# Finding a target minimum direct gap among crystals of space group P-42_1m

This section describes a search among 10 crystals of space group P-42_1m for a minimum direct gap of 3.012 eV, allowing 0.100 eV. Candidates are calculated one at a time with PBEsol in VASP.

We begin from the formation energy of the candidates, taken from earlier calculations and given in the table that follows.

| candidate | formation energy (eV/atom) |
|---|---|
| ZrGeO4 | -2.55 |
| YAgTe2 | -0.91 |
| BeTe3 | 0.21 |
| MgNb2O6 | -2.82 |
| Sr2MgGe2O7 | -2.49 |
| Y2Si3N4O3 | -2.23 |
| Sr2MgSn2O7 | -2.23 |
| TiGeO4 | -2.43 |
| HfGeO4 | -2.63 |
| HfSiO4 | -3.08 |

For crystals of space group P-42_1m, earlier results indicate that the minimum direct gap is mostly smaller where the formation energy is higher. The choice of candidates follows this trend. For HfGeO4, the first candidate, the calculation yields 2.513 eV. To raise the value, the next candidate is HfSiO4, with a lower formation energy, namely -3.08 eV/atom. Its result is 3.064 eV. With this value inside the tolerance, the search is complete after two runs, and this crystal is the one sought.